Finding the biaxial strain in the (001) plane that gives HgO (Pnma) a target maximum zone-centre phonon frequency without LO shift

Which biaxial strain in the (001) plane gives HgO (Pnma) a maximum zone-centre phonon frequency without LO shift of 628.47 cm⁻¹, within 0.90 cm⁻¹? We address this with HSE06+D3 calculations in VASP 6.6.1. Calculations are available only at -2, -1, 0, +1 and +2 %.

The initial setting is 0 %. It yields 620.22 cm⁻¹. This value is too low. One run does not show the direction, so we try +2 %. It gives 628.39 cm⁻¹. The search is complete after two runs, as this result lies within the tolerance.